One at a time, 12 crystals of space group P3_121 are calculated with LDA in VASP 6.6.1 until one shows a volume per atom of 18.93 Å³, within 0.80 Å³. The following table gives the known mean atomic mass of each candidate.

\begin{tabular}{lr}
\hline
candidate & mean atomic mass (u) \\
\hline
HfO2 & 70.2 \\
AlPO4 & 20.3 \\
GaPO4 & 27.4 \\
CdTe & 120.0 \\
TaGaO4 & 52.4 \\
BPO4 & 17.6 \\
GaNO4 & 24.6 \\
SiO2 & 20.0 \\
Te & 127.6 \\
GeO2 & 34.9 \\
Se & 79.0 \\
GaAsO4 & 34.8 \\
\hline
\end{tabular}

For crystals of space group P3_121, earlier results indicate that the volume per atom is mostly larger where the mean atomic mass is higher. The search uses this as a guide.

The search starts with AlPO4, which gives 12.51 Å³.

That is too low, so a crystal with a higher mean atomic mass comes next: TaGaO4, whose mean atomic mass is 52.4 u. It gives 16.90 Å³.

On a straight line through the two latest results, the target lies near a mean atomic mass of 67.2 u. Among the remaining candidates, HfO2 (70.2 u) is closest and yields 23.81 Å³.

No crystal was found. According to the guiding rule and the values computed so far, the wanted structure should have a mean atomic mass between 52.4 u and 70.2 u, but no untried candidate has a value in that range. The closest result was the 16.90 Å³ obtained for TaGaO4.